# Search over uniaxial strain along z for a target energy above the undeformed crystal of AlN (wurtzite)

The aim is an energy above the undeformed crystal of 3.6 meV/atom for AlN (wurtzite), within 0.5 meV/atom, and the uniaxial strain along z needed for it is determined by calculation (PBEsol, the unnamed code). The runs are limited to +0.6, +1.2, +1.8 and +3 %, and no other settings can be calculated.

A first run was made at +0.6 %, giving 0.4 meV/atom. With the value so far being too low, the search is moved towards +1.2 %, because the energy rises as the crystal is deformed further. This run gives 1.6 meV/atom. Since the last step moved in the right direction but fell short, a run further on, at +1.8 %, was made and gave 3.7 meV/atom. The value is accepted, since it falls within the tolerance of the target. The search ends after three runs.

The runs reported so far are collected in the following table, in the order in which they were made.

```
strain (%)  energy above the undeformed crystal (meV/atom)
0.6                                                    0.4
1.2                                                    1.6
1.8                                                    3.7
```